## Finding a crystal of the required density among crystals of 5 elements

We are looking for a crystal with a density of 6.26 g/cm³, give or take 0.20 g/cm³, among 8 crystals of 5 elements. Each candidate is calculated in turn with PBE+D3(BJ), using VASP. The mean atomic mass is available for all the candidates, as follows.

| candidate | mean atomic mass (u) |
|---|---|
| AlGaB2As2N2 (Pmm2) | 37.02 |
| WMoTeSeS2 (P3m1) | 91.75 |
| ZrHfTe2SeS (Pm) | 105.99 |
| Al4B4Sb3AsN4 (P-6m2) | 40.46 |
| PtSnTe2SeS (P3m1) | 113.34 |
| NbW3Te4Se3S (Pm) | 118.65 |
| Nb2Mo2Te3Se2S3 (Pm) | 84.55 |
| BiSb3Te4SeS (Cm) | 119.57 |

As a guide: in earlier results for crystals of 5 elements, a higher mean atomic mass usually came with a higher density.

A first run on NbW3Te4Se3S returns a density of 8.96 g/cm³.

Too high. Moving to a lower mean atomic mass, we try Al4B4Sb3AsN4 (40.46 u), which gives 3.95 g/cm³.

Linear estimate from the last two results: a mean atomic mass of about 76.51 u. The closest remaining candidate is Nb2Mo2Te3Se2S3, at 84.55 u, which gives 6.69 g/cm³.

Search ended with nothing in range. To reach 6.26 g/cm³, the crystal would need a mean atomic mass somewhere between 40.46 u and 84.55 u, judging by the results so far and the rule we have followed. No untried candidate falls there. Best result: 6.69 g/cm³, for Nb2Mo2Te3Se2S3.